**Choosing among films with (100) faces that contain oxygen to match a set ionisation energy**

The question here is which of 8 films with (100) faces that contain oxygen has an ionisation energy of 7.2 eV, to within 0.2 eV. We calculate the ionisation energy for one candidate at a time with r2SCAN+rVV10 in the unnamed plane-wave code. Earlier calculations give the following mean nearest-neighbour distances for the candidates.

| candidate | crystal structure | film | mean nearest-neighbour distance (Å) |
|---|---|---|---|
| HfTiO4(100) | C2/m | 5.1 Å | 1.9356 |
| CdSO4(100) | Pmn2_1 | 13.0 Å | 1.6014 |
| Bi2SO2(100) | Pnnm | 7.6 Å | 2.2727 |
| Ca4P2O(100) | I4/mmm | 4.5 Å | 2.5294 |
| LaZnPO(100) | P4/nmm | 10.0 Å | 2.3437 |
| BaSrCa2Sb2O(100) | I4mm | 4.8 Å | 2.7086 |
| KLaTi2O6(100) | I-42m | 5.5 Å | 1.9701 |
| ZrO2(100) | Pca2_1 | 13.3 Å | 2.0198 |

In earlier work on films with (100) faces that contain oxygen, the ionisation energy has generally been lower where the mean nearest-neighbour distance is larger, so we pick candidates with that in mind.

We start with Bi2SO2(100), which gives 5.1 eV. Since the value is too low, a crystal with a smaller mean nearest-neighbour distance comes next. That is HfTiO4(100), at 1.9356 Å, and it yields 6.3 eV. From a straight line through the last two results, the mean nearest-neighbour distance we want is about 1.6828 Å. The nearest remaining candidate is CdSO4(100) (1.6014 Å), giving 7.9 eV. The search has ended without a match. Going by the results so far and the rule that guided the search, the crystal we are after should have a mean nearest-neighbour distance between 1.6014 Å and 1.9356 Å, but none of the untried candidates falls in that range. The nearest result was for CdSO4(100), at 7.9 eV.